**A beginner's guide to choosing among crystals of space group I4/mmm that contain silicon by density**

Our question: among 13 crystals of space group I4/mmm that contain silicon, which one has a density of 6.0 g/cm³, to within 0.3 g/cm³? Each candidate is calculated separately with LDA in GPAW 26.7.0. For every candidate, the mean atomic mass is already known. The table lists it.

```json
[
  {"candidate": "CaCu2Si2", "mean atomic mass (u)": 44.7},
  {"candidate": "VSi2", "mean atomic mass (u)": 35.7},
  {"candidate": "TaSi2", "mean atomic mass (u)": 79.0},
  {"candidate": "LaRu2Si2", "mean atomic mass (u)": 79.4},
  {"candidate": "SrCu2Si2", "mean atomic mass (u)": 54.2},
  {"candidate": "Pt2Si", "mean atomic mass (u)": 139.4},
  {"candidate": "BaZn2Si2", "mean atomic mass (u)": 64.9},
  {"candidate": "SrCd2Si2", "mean atomic mass (u)": 73.7},
  {"candidate": "ZrPt2Si2", "mean atomic mass (u)": 107.5},
  {"candidate": "NbSi2", "mean atomic mass (u)": 49.7},
  {"candidate": "MnSi2", "mean atomic mass (u)": 37.0},
  {"candidate": "BaMg2Si2", "mean atomic mass (u)": 48.4},
  {"candidate": "ScCu2Si2", "mean atomic mass (u)": 45.6}
]
```

For crystals of space group I4/mmm that contain silicon, earlier results suggest that a higher mean atomic mass usually goes with a higher density. This helps us decide which candidate to try.

Starting with ZrPt2Si2, we get a density of 11.5 g/cm³. To bring the value down toward the target, we try SrCu2Si2, with a lower mean atomic mass of 54.2 u. The result is 5.5 g/cm³. A linear estimate from the last two results suggests a mean atomic mass of about 58.6 u. Among the crystals still left, BaZn2Si2 is nearest, at 64.9 u. Its result is 5.6 g/cm³. Too low. The next candidate should have a higher mean atomic mass, so we take SrCd2Si2, at 73.7 u, and get 5.8 g/cm³. This crystal matches the target closely enough, and the search is complete.